# Searching crystals of space group P-4m2 that contain nitrogen for a desired elastic constant C13

The question here is which of 10 crystals of space group P-4m2 that contain nitrogen has an elastic constant C13 of 84.15 GPa to within 2.00 GPa. We calculate the elastic constant C13 candidate by candidate with PBEsol, using Quantum ESPRESSO.

For reference, the table below lists the volume per atom of each candidate, taken from earlier calculations.

```
candidate  volume per atom (Å³)
ScInN2                     14.8
ScIn5N6                    15.2
ScGaN2                     12.8
GaBN2                       8.4
Al3BP2N2                   12.8
ScAlGa2N4                  11.8
Ga2AsN                     16.4
ScAl5N6                    11.1
YAlN2                      13.9
GaInN2                     13.3
```

Among crystals of space group P-4m2 that contain nitrogen, a larger volume per atom has mostly gone together with a lower elastic constant C13 in earlier results. This trend guides which candidate we try next.

First in line is ScAlGa2N4. Its elastic constant C13 is 143.99 GPa. This is too high, so we turn to a crystal with a larger volume per atom: Ga2AsN, whose volume per atom is 16.4 Å³. It gives 83.08 GPa. This is close enough to 84.15 GPa to satisfy the tolerance, and we take this crystal as the result.